Biaxial strain in the (11-20) plane as a control on the band gap of MgTe (wurtzite)

We search for the biaxial strain in the (11-20) plane that brings the band gap of MgTe (wurtzite) to 3.525 eV, with a tolerance of 0.010 eV. Each run uses G0W0@PBE in ABINIT. These calculations start from structures relaxed with PBE. The choice of settings is limited to 0, +0.8, +1.6 and +2.4 %.

A first run at +2.4 % returns 3.257 eV. The first result, taken at an end of the range, was too low. This leaves only one direction open. Running with +0.8 % gives 3.473 eV.

Still on the same side of the target, we go on to 0 %. This gives 3.526 eV. The run at 0 % gives 3.526 eV and meets the target. In total the search needed three runs. The exact value 3.525 eV would lie at about +0.015 %, interpolating between the runs.

The table below lists all runs described above, in the order in which they were made.

```
strain (%)  band gap (eV)
2.4                 3.257
0.8                 3.473
0                   3.526
```